The question is which strain along [100] under uniaxial stress brings the mean nearest-neighbour distance of Zr2NbWC4 (C2/m) to 2.249 Å, within 0.001 Å. Each run uses r2SCAN in VASP. The search is limited to runs at -2.4, -1.2, 0, +1.2 and +2.4 %.

The search starts at 0 % and gets 2.244 Å. It is known that stretching a crystal usually moves its atoms apart. With the current value too low, the next setting is +2.4 %, giving 2.249 Å. The run at +2.4 % lands within tolerance: 2.249 Å. Total: two runs.